A crystal with a chosen band gap among crystals of space group C2/c

We search 9 crystals of space group C2/c for a band gap of 4.96 eV, within 0.10 eV, calculating one candidate at a time with HSE03 in VASP. The structures used here had first been relaxed with PBEsol.

The mean atomic mass of each candidate is already known and listed below.

| candidate | mean atomic mass (u) |
|---|---|
| MgH2SeO5 | 20.6 |
| VPO5 | 23.1 |
| CeSnO4 | 53.8 |
| RbNaTiO3 | 34.1 |
| CeHfO4 | 63.8 |
| LiSbS2 | 48.2 |
| MgH2SO5 | 15.4 |
| CaSiSnO5 | 33.4 |
| RbTiAgO3 | 48.2 |

The choice of candidate follows a pattern seen earlier for crystals of space group C2/c. Where the mean atomic mass is higher, the band gap is mostly smaller.

First comes CeHfO4, whose band gap is 3.36 eV. The last value is too low. A lower mean atomic mass points to CeSnO4, at 53.8 u, which gives 3.31 eV. The calculation for CeSnO4 moved away from the target. The mean atomic mass is therefore not the only guide, but the search goes on. To raise the result, we choose RbNaTiO3, whose mean atomic mass of 34.1 u is lower. The calculation gives 5.03 eV. The search stops here, since this crystal meets the requirement. It took three runs.